Screening films with (10-10) faces for a target surface energy

Which of 12 films with (10-10) faces has a surface energy of 1.266 J/m², within 0.070 J/m²? The surface energy is calculated with EAM in LAMMPS 22 Jul 2025 for one candidate at a time. The table below lists the mean nearest-neighbour distance of every candidate, taken from earlier calculations.

| candidate | crystal structure | film | mean nearest-neighbour distance (Å) |
|---|---|---|---|
| AlAg(10-10) | R-3m | 4.2 Å | 2.7697 |
| Zr(10-10) | hcp | 8.3 Å | 3.1216 |
| NiPt(10-10) | R-3m | 4.6 Å | 2.4708 |
| CoPt(10-10) | R-3m | 6.2 Å | 2.5207 |
| ZrTi2(10-10) | P6/mmm | 16.1 Å | 2.8202 |
| Ag2Pd7(10-10) | P-31m | 8.3 Å | 2.6875 |
| Fe2Ni(10-10) | P-3m1 | 7.0 Å | 2.4349 |
| MgAl(10-10) | R-3m | 6.2 Å | 2.8887 |
| Ag(10-10) | hcp | 7.4 Å | 2.8506 |
| TaAl(10-10) | R-3m | 6.7 Å | 2.7760 |
| Fe3Co3NiPd2(10-10) | P31m | 11.5 Å | 2.4945 |
| Al3CoNi2(10-10) | P-3m1 | 10.5 Å | 2.4276 |

For films with (10-10) faces, earlier results indicate that surface energies mostly fall as mean nearest-neighbour distances rise. Candidates are chosen accordingly.

1. The search begins with Al3CoNi2(10-10), which gives 2.575 J/m².
2. Above target. Ag(10-10), whose mean nearest-neighbour distance is larger at 2.8506 Å, gives 0.658 J/m².
3. A straight line through the last two results puts the target at a mean nearest-neighbour distance of about 2.7164 Å. Nearest among those left: Ag2Pd7(10-10) (2.6875 Å), giving 1.531 J/m².
4. The last two results, joined by a straight line, place the target near a mean nearest-neighbour distance of 2.7370 Å. AlAg(10-10), with 2.7697 Å, is closest of those left. Result: 1.145 J/m².

Outcome: no match. Expected mean nearest-neighbour distance: 2.6875 Å to 2.7697 Å, based on results to date and the rule guiding the search. Untried candidates in this interval: none. Closest: AlAg(10-10), at 1.145 J/m². Total: four runs.